Which pressure brings the density of TiWS4 (Imma) to 6.3 g/cm³, within 0.1 g/cm³? PBEsol calculations in CP2K 2026.2 are made at several settings to find out. The available settings are limited to 0, 5, 10, 15 and 20 GPa.

The search starts at 0 GPa, which gives 5.6 g/cm³.

It is known that pressure raises the density. The value so far being too low, 10 GPa was chosen next and gave 6.3 g/cm³. The target of 6.3 g/cm³ is met within the tolerance, and the search is complete.